## Matching a required band gap within crystals that contain phosphorus

Which of 13 crystals that contain phosphorus has a band gap of 1.746 eV, within 0.100 eV? The band gap is calculated with PBE0@PBE in GPAW, one candidate at a time. The structures used here were relaxed with PBE in advance. Known mean atomic mass of the candidates:

| candidate | mean atomic mass (u) |
|---|---|
| Al4Ga4As5PN2 (Cm) | 51.28 |
| GePN3 (Amm2) | 29.12 |
| Al3As2P (Imm2) | 43.63 |
| Ba2ZnBiP (Ima2) | 116.00 |
| Al5GaAs3P3 (Cm) | 43.53 |
| Sr2P2CCl2 (C2/m) | 45.73 |
| Sn3PO4F3 (R3) | 46.19 |
| BP (R-3m) | 20.89 |
| Ga2AsP (P-4m2) | 61.34 |
| AlPO4 (P2_1) | 20.33 |
| Al4AsP3 (Cm) | 34.47 |
| Ga3In2P5 (Imm2) | 59.37 |
| Ga2In2AsP3 (Amm2) | 67.12 |

Earlier results for crystals that contain phosphorus show that a higher mean atomic mass mostly goes with a smaller band gap. This guides the choice of candidates. First candidate: Ga2AsP. Its band gap comes out as 2.263 eV. Too high. Next is a crystal with a higher mean atomic mass: Ga2In2AsP3, at 67.12 u. It gives 1.830 eV. This is within the tolerance, and the search stops at this crystal after two runs.